### Finding the biaxial strain in the (0001) plane that gives WS2 (P6_3/mmc) the mean nearest-neighbour distance we want

Our goal here is a mean nearest-neighbour distance of 2.414 Å for WS2 (P6_3/mmc), within 0.001 Å. We vary the biaxial strain in the (0001) plane and calculate each setting with PBE+D3(BJ) in VASP. Here the calculations cover -0.5, 0, +0.5 and +1 % and no other settings.

We begin with 0 %, which gives 2.407 Å. Right now we are too low. Here the physics helps: stretching a crystal usually moves its atoms apart. That points us to +0.5 %, which gives 2.411 Å.

Fitting a straight line to the last two results, we land at roughly +0.88 %. The closest setting is +1 %, and there we get 2.414 Å. We are within the tolerance now, so we can stop. In total it takes three runs.